Out of 14 crystals of space group Pmm2 that contain iridium, the search looks for one with a shear modulus of 56 GPa ± 4 GPa. Each candidate is calculated in turn with MACE-MPA-0 in MACE 0.3.16. The table below lists, for each candidate, the mean nearest-neighbour distance obtained in earlier calculations.

| candidate | mean nearest-neighbour distance (Å) |
|---|---|
| PtIrWMo | 2.740 |
| AgIrW2 | 2.753 |
| Co2AgIr | 2.553 |
| Cu3Ir | 2.600 |
| Al4Ni2RhIr | 2.515 |
| Ni3Ir | 2.547 |
| PtIrW2 | 2.748 |
| PtIrRuW | 2.718 |
| AgPt2IrMo4 | 2.732 |
| FeNi2Ir | 2.543 |
| NiIrW2 | 2.683 |
| NiIrSiGe | 2.435 |
| Al4Ni2CuIr | 2.499 |
| NbMnNiIr | 2.636 |

Among crystals of space group Pmm2 that contain iridium, a larger mean nearest-neighbour distance has mostly gone with a higher shear modulus in earlier results, and the search uses this as a guide.

AgPt2IrMo4 is taken first. Its shear modulus comes out as 106 GPa.

To bring the result down, a crystal with a smaller mean nearest-neighbour distance is chosen, namely Cu3Ir at 2.600 Å, and it yields 55 GPa.

This value lies within the tolerance, which identifies the crystal sought. The search stops after two runs.